Selecting from crystals that contain gallium by mean nearest-neighbour distance

The task: find, among 11 crystals that contain gallium, a crystal whose mean nearest-neighbour distance equals 2.818 Å to within 0.030 Å. PET-OMat-S calculations in UPET handle one candidate at a time. We start from the known mean atomic mass of all candidates:

<table>
<tr><th>candidate</th><th>structure</th><th>mean atomic mass (u)</th></tr>
<tr><td>Ga4P3N</td><td>P-43m</td><td>48.23</td></tr>
<tr><td>AlGa2B3N6</td><td>Cm</td><td>23.57</td></tr>
<tr><td>Ga2PN</td><td>R3m</td><td>46.11</td></tr>
<tr><td>Al4GaSb5</td><td>Cm</td><td>78.65</td></tr>
<tr><td>AlGa2Sb2P</td><td>P3m1</td><td>73.49</td></tr>
<tr><td>AlGaRu4O8</td><td>F-43m</td><td>44.93</td></tr>
<tr><td>SrAl3Ga</td><td>Cmme</td><td>47.66</td></tr>
<tr><td>GaIn2SbP2</td><td>P3m1</td><td>80.51</td></tr>
<tr><td>AlGaBi2</td><td>P-4m2</td><td>128.67</td></tr>
<tr><td>AlGa3Sb2As2</td><td>Pmm2</td><td>78.69</td></tr>
<tr><td>AlGaIn4Sb6</td><td>Pm</td><td>107.21</td></tr>
</table>

Earlier results on crystals that contain gallium guide the search. In that group, crystals whose mean atomic mass is higher mostly have a larger mean nearest-neighbour distance.

The search begins with AlGa3Sb2As2 and obtains 2.576 Å.

We need a higher mean atomic mass and take AlGaIn4Sb6, with 107.21 u. It returns 2.773 Å.

Too low, so we turn to a higher mean atomic mass and pick AlGaBi2 (128.67 u). The result is 2.798 Å.

The result satisfies the target 2.818 Å, so the search ends here. It takes three runs.